We look among 14 crystals of three elements for a band gap of 1.448 eV, within 0.100 eV. The band gap is computed for a single candidate at a time, using r2SCAN+D3(BJ) in GPAW. The crystal structures were relaxed beforehand with a different method, PBEsol. The mean atomic mass of every candidate is already known. The table lists it.

| candidate | mean atomic mass (u) |
|---|---|
| Ga6As5P (P3m1) | 68.7 |
| Hg5TeSe4 (Imm2) | 144.6 |
| GaIn3Bi4 (I-42m) | 156.3 |
| GaCuTe2 (I-42d) | 97.1 |
| In2AsP (P3m1) | 83.9 |
| AlGa2As3 (P3m1) | 65.2 |
| Cu2IBr (P-4m2) | 83.5 |
| Mg2SnO4 (spinel) | 33.0 |
| Li2CO3 (C2/m) | 12.3 |
| CdSnAs2 (P-4m2) | 95.2 |
| Li2AuSn (F-43m) | 82.4 |
| CuBiTe2 (Pnma) | 131.9 |
| Ga6SbAs5 (P3m1) | 76.2 |
| Al3SbAs2 (I-4m2) | 58.8 |

Earlier results for crystals of three elements show a pattern. Those with a higher mean atomic mass mostly have a smaller band gap. This guides the choice of the next candidate. The first candidate is Ga6SbAs5. Its band gap comes out at 0.000 eV. The result is below the target. We turn to a crystal with a lower mean atomic mass: Mg2SnO4, at 33.0 u. Its result is 2.713 eV. A linear estimate points to a mean atomic mass near 53.1 u. The nearest remaining candidate is Al3SbAs2, with 58.8 u. Its result is 1.511 eV. So the search has found its crystal. It took three runs.